For Cr4Mo4CN7 (P3m1), the aim is a strain normal to the plane of -0.59 %, within 0.10 %, and the quantity to be varied is the biaxial strain in the (0001) plane. The calculations were carried out at the MACE-MPA-0 level in MACE 0.3.16. Calculations are, however, available only at -2, -1, +1 and +2 %, so the answer must be drawn from these settings alone.

We begin at -2 %, which gives 1.26 %.

+1 % is the setting taken next. The reasoning is straightforward: the value is at present too high, and a crystal that is stretched in a plane usually gets thinner across it. At +1 % the calculation gives -0.64 %. The result lies within the tolerance, so no further runs are needed.